### Tuning the mean nearest-neighbour distance of Nb3VC2 (P3m1) by shear strain between [1-100] and [11-20]

At which shear strain between [1-100] and [11-20] does Nb3VC2 (P3m1) reach a mean nearest-neighbour distance of 2.147 Å, within 0.002 Å? We answer this with PBE calculations in GPAW. Only the settings 0, +1.5, +3 and +4.5 % are available for runs.

First, at +3 %: 2.124 Å. Since the result falls short and a single run cannot show the direction, we probe +4.5 %. The result is 2.115 Å. A straight line through the last two runs reaches the target at about −0.8 %. The nearest available setting is 0 %, which gives 2.148 Å. That is close enough to the target of 2.147 Å, and the search stops here.

Each of the runs just described is listed below, in the order in which it was made.

```
strain (%)  mean nearest-neighbour distance (Å)
3                                         2.124
4.5                                       2.115
0                                         2.148
```